## Selection among crystals that contain selenium by band gap

The target is a band gap of 2.54 eV, with a tolerance of 0.10 eV, and the candidates are 14 crystals that contain selenium. Their band gap is calculated individually with HSE06 in VASP. Structural relaxation preceded the calculations and was carried out with r2SCAN.

The following table lists the candidates together with the mean atomic mass of each, already known.

```
candidate    structure  mean atomic mass (u)
TlCuSeS            P-4                  94.7
Cd4Se3S          P-43m                  89.8
Zn3BeSe4         P-43m                  65.1
SnPb4Se3S2        R-3m                 124.9
Mg2ZnCdSe4        P3m1                  67.8
CdHg2SeS2       Cmc2_1                 109.4
MgPbSeS         P4/mmm                  85.6
Bi4Se4IBr3          Pm                 126.5
Cd3HgTe2Se2       P3m1                 118.9
PbSe2           I4/mcm                 121.7
Be2SeS           I-42d                  32.3
MgCdSe2          P-4m2                  73.7
Zn7SeS6           Imm2                  52.1
Hg5TeSe4         I-4m2                 144.6
```

In earlier results for crystals that contain selenium, the mean atomic mass and the band gap mostly move in opposite directions, a higher mean atomic mass corresponding to a smaller band gap. This trend directs the search.

1. The first calculation, for SnPb4Se3S2, yields a band gap of 0.62 eV.
2. Being below the target, the result points to a crystal with a lower mean atomic mass. For MgPbSeS, with 85.6 u, the calculation gives 0.00 eV.
3. The rule of thumb fails for MgPbSeS, whose result moved away from the target. Factors other than the mean atomic mass evidently contribute, and further candidates are examined. Since the value is too low, the search moves to a lower mean atomic mass and takes Be2SeS (32.3 u), which yields 3.72 eV.
4. A linear estimate from the last two results puts the target near a mean atomic mass of 49.2 u. The closest remaining candidate is Zn7SeS6, with 52.1 u, which yields 3.01 eV.
5. The last two results, connected by a straight line, point to a mean atomic mass of about 65.2 u. The next candidate is therefore Zn3BeSe4, whose mean atomic mass of 65.1 u is closest. Its result is 3.00 eV.
6. Since the value is too high, the search moves to a higher mean atomic mass and takes MgCdSe2 (73.7 u), which yields 2.48 eV.

With this result the search among the crystals is complete, after six runs.